Matching the formation energy to a target across crystals that contain lanthanum

Among 8 crystals that contain lanthanum, which reaches a formation energy of -2.4709 eV/atom to within 0.0600 eV/atom? CP2K 2026.2 calculations with LDA, one candidate at a time, will tell.

The candidates and their mean nearest-neighbour distances, as obtained in earlier calculations:

| candidate | mean nearest-neighbour distance (Å) |
|---|---|
| LaTe (CsCl type) | 3.35 |
| La3In4BiO12 (Pm) | 2.19 |
| LaYGeI2 (R3m) | 3.02 |
| La2I3F3 (Amm2) | 2.66 |
| LaSnPb2 (P4/mmm) | 3.38 |
| LaBiS2O (P4/nmm) | 2.51 |
| LaAlO3 (I4/mcm) | 2.01 |
| LaSc2S4I (P4/mmm) | 2.56 |

Earlier results for crystals that contain lanthanum show that those with a larger mean nearest-neighbour distance mostly have a higher formation energy. This guides the choice of candidates. The calculation for LaTe, the first candidate, yields -1.5344 eV/atom. Above the target. Next is LaYGeI2, whose mean nearest-neighbour distance is smaller at 3.02 Å, with a result of -1.5035 eV/atom. LaYGeI2 gives a result further from the target than its mean nearest-neighbour distance would suggest. The mean nearest-neighbour distance is not all that counts, and the search goes on. Since that is too high, LaBiS2O, with a smaller mean nearest-neighbour distance of 2.51 Å, is next. Result: -1.8848 eV/atom. Too high, so next comes a crystal with a smaller mean nearest-neighbour distance: La3In4BiO12, at 2.19 Å. It gives -2.4449 eV/atom. This crystal matches the target value -2.4709 eV/atom, so the search stops after four runs.